**Matching a target formation energy within crystals that contain arsenic**

Which of 12 crystals that contain arsenic has a formation energy of 0.20 eV/atom, within 0.02 eV/atom? The formation energy is calculated for one candidate at a time with PBEsol in the unnamed code. The candidates and their volume per atom, as found in earlier calculations, are as follows.

| candidate | volume per atom (Å³) |
|---|---|
| Pb6As3P (R-3m) | 32.19 |
| Al3Ga5As4P4 (Cm) | 21.45 |
| Al4SbAsP2 (R3m) | 23.04 |
| Al3Ga3AsP5 (Cm) | 20.69 |
| FeAsS (P2_1/c) | 13.85 |
| Al4SbAs3 (Cm) | 24.32 |
| Zn3In3AsP2Te3 (Cm) | 27.09 |
| Ga4SbAs3 (Amm2) | 24.15 |
| Cd2Sn2AsP3 (C2) | 25.73 |
| In4As3P (Pm) | 27.48 |
| Al2InBi2As (Cm) | 30.31 |
| Al3AsPN (P3m1) | 17.54 |

The choice is guided by a trend seen in earlier results for crystals that contain arsenic: those with a larger volume per atom mostly show a higher formation energy.

1. Starting with FeAsS, the formation energy comes out at -0.61 eV/atom.
2. The value falls short of the target. Next is Pb6As3P, which has a larger volume per atom (32.19 Å³), and it gives 0.19 eV/atom.

That matches the target of 0.20 eV/atom, and the search stops with this crystal.